# Screening of films with (10-10) faces for a set surface energy

Which of 8 films with (10-10) faces has a surface energy of 1.10 J/m², within 0.08 J/m²? The surface energy is calculated with PET-OMat-S in UPET 0.3.1, one candidate at a time.

Earlier calculations give the mean nearest-neighbour distance for each candidate, as listed below.

| candidate | crystal structure | film | mean nearest-neighbour distance (Å) |
|---|---|---|---|
| ScInS3(10-10) | P6_3/mmc | 10.8 Å | 2.5239 |
| Sc2AlN3(10-10) | P-3m1 | 5.4 Å | 1.9432 |
| TiNbAl2Ru4(10-10) | R-3m | 5.0 Å | 2.4953 |
| In3Ag2(10-10) | P-3m1 | 12.4 Å | 2.8687 |
| VMoAs2(10-10) | P-3m1 | 5.7 Å | 2.5404 |
| TaMoN2(10-10) | P-3m1 | 4.9 Å | 2.1153 |
| SiC(10-10) | NiAs type | 7.4 Å | 1.9864 |
| YAlNi(10-10) | P-62m | 6.0 Å | 2.6101 |

Guiding the choice here is a trend from earlier results for films with (10-10) faces, in which a larger mean nearest-neighbour distance mostly comes with a lower surface energy. The search begins with TiNbAl2Ru4(10-10), which gives 2.62 J/m². Since the result is too high, YAlNi(10-10) is chosen for its larger mean nearest-neighbour distance (2.6101 Å). It gives 1.38 J/m². In3Ag2(10-10) follows, as its mean nearest-neighbour distance of 2.8687 Å is larger and the last result was too high. The result is 0.53 J/m². The search ends without a match. Based on the results so far and the rule guiding the search, the wanted crystal should have a mean nearest-neighbour distance between 2.6101 Å and 2.8687 Å, but none of the untried candidates falls in that range. The closest result was that of YAlNi(10-10), at 1.38 J/m².